This search looks for the strain along [0001] under uniaxial stress that gives GaN (wurtzite) a band gap of 3.06 eV, within 0.01 eV. All runs use mBJ in VASP. Relaxation of the structures preceded these runs and used PBEsol. The choice is limited to 0, +0.8, +1.6 and +2.4 %. Runs at other settings are not possible.

Starting point: 0 %. Result: 3.13 eV.

An extreme setting was used for the first run. The value it gave was too high. The search can only move one way from there. +1.6 % came next. It gave 2.99 eV.

Drawing a straight line through the two latest runs points to about +0.80 %. So the next run is at +0.8 %, which gives 3.06 eV.

This is close enough. The search is complete after three runs.